We seek the biaxial strain in the (001) plane for which the minimum direct gap of SiO2 (C222_1) equals 5.83 eV within 0.01 eV. The calculations are done with WC using Quantum ESPRESSO 7.5. Structural relaxation was done separately, using r2SCAN. Runs were possible only at the settings -2, -1, 0, +1 and +2 %.

We begin at 0 %. The result is 5.81 eV.

The value falls short of the target. A second run at −1 % is needed to find the direction. It yields 5.83 eV.

The tolerance is met, and the search stops after two runs.